The question addressed here is which biaxial strain in the (0001) plane brings the minimum direct gap of Mg6Cd2Se3S5 (P3m1) to 1.392 eV, to within 0.006 eV, and it is answered by a series of PBEsol calculations with VASP 6.6.1. Only the settings -1.5, 0, +1.5 and +3 % are admissible in the runs, which means that the search proceeds over these values alone.

A first calculation at 0 % gives a value of 1.336 eV.

Since the value is too low and a single point cannot indicate which way to proceed, a second run at −1.5 % follows. It gives 1.271 eV.

Drawing a straight line through the two most recent results, we estimate that the target is reached near +1.3 %. We therefore run at +1.5 %, the closest available setting, and obtain 1.370 eV.

The last step went in the right direction but not far enough, so we continue further to +3 %, which gives 1.389 eV.

That is close enough to the target, so the search stops at this point, having taken four runs.